### A target elastic constant C11 among crystals of three elements

Among 10 crystals of three elements, we look for one whose elastic constant C11 is 104.9 GPa, allowing 10.0 GPa. Each candidate's elastic constant C11 is calculated in turn using PET-OMat-S in UPET 0.3.1. From earlier calculations, the mean nearest-neighbour distance of each candidate is already known, and the values are listed below.

```
candidate,mean nearest-neighbour distance (Å)
Mo3PC2 (R32),2.255
CoCuSn2 (P-3m1),2.584
ZnNiGe2 (P-3m1),2.446
MoSi3C4 (P3m1),1.909
ReTcO6 (P4/mmm),1.883
Fe3PdPt3 (R3),2.663
Al5Co3Ir2 (P-6m2),2.578
Li2CdAg (F-43m),2.855
TiTaAl10 (P312),2.802
AlCu2Ru (Heusler),2.564
```

Since earlier results for crystals of three elements show that a larger mean nearest-neighbour distance mostly comes with a lower elastic constant C11, we choose the next candidate with this in mind. Beginning with Al5Co3Ir2, we find an elastic constant C11 of 246.2 GPa. The value is too high. A larger mean nearest-neighbour distance should help, so we take Li2CdAg, whose mean nearest-neighbour distance is 2.855 Å, and obtain 41.2 GPa. Drawing a straight line through the last two results, we expect the target near a mean nearest-neighbour distance of 2.769 Å. The closest remaining candidate is TiTaAl10 (2.802 Å), which yields 160.1 GPa. After three runs, the search stops without finding the crystal it was meant to find. The rule behind the search and the values obtained so far place the wanted mean nearest-neighbour distance between 2.802 Å and 2.855 Å, but no remaining candidate has a mean nearest-neighbour distance in that range. Of the crystals computed, TiTaAl10 came closest, with 160.1 GPa.